### Pressure needed for a chosen band gap in TiSiO4 (P-3m1)

I want the pressure at which the band gap of TiSiO4 (P-3m1) reaches 3.292 eV, within 0.007 eV. I calculate it with PBE in Quantum ESPRESSO. I can only run the calculation at 0, 2, 4, 6 and 8 GPa.

At 0 GPa the result is 3.276 eV. Since the first run sat at an extreme setting and gave too low a value, only one direction is left to search. The next run used 4 GPa. It gave 3.341 eV.

The results at 0 GPa and 4 GPa bracket the target. At 2 GPa, between them, I get 3.313 eV. The search ends without a match. 0 GPa and 2 GPa are neighbouring settings whose results bracket 3.292 eV, yet both miss the tolerance. I keep 0 GPa as the closest, at 3.276 eV. Interpolating linearly, 3.292 eV would be reached at about 0.9 GPa.

I collect all runs in the table below, earliest first.

| pressure (GPa) | band gap (eV) |
|---|---|
| 0 | 3.276 |
| 4 | 3.341 |
| 2 | 3.313 |